Search over biaxial strain in the (0001) plane for a specified band gap of Si4SnC5 (P3m1)

For Si4SnC5 (P3m1), the biaxial strain in the (0001) plane is sought at which the band gap equals 1.36 eV to within 0.02 eV. The band gap is calculated with GLLB-SC using GPAW. The structures used here are those obtained from a relaxation with PBEsol. Only the settings -0.8, 0, +0.8 and +1.6 % were available for the calculations.

The initial run at 0 % returned 1.48 eV. As the value is too high and the direction is not yet known, a second point was calculated at -0.8 %. The result was 1.35 eV. The target is thus met within the tolerance, and the search concludes.